I looked for the biaxial strain in the (010) plane at which HfSn3O8 (Pmmm) has a minimum optical phonon frequency of 63.28 cm⁻¹, within 0.60 cm⁻¹. The runs used PBEsol in VASP 6.6.1. We can only run it at 0, +1.5, +3 and +4.5 %.

The first run, at 0 %, gave 67.41 cm⁻¹. The first run used a setting at one end of the range, and its value was too high. So only settings on one side are left. Next I tried +3 %. It gives 63.06 cm⁻¹. This lies within the tolerance of the target. The search took two runs.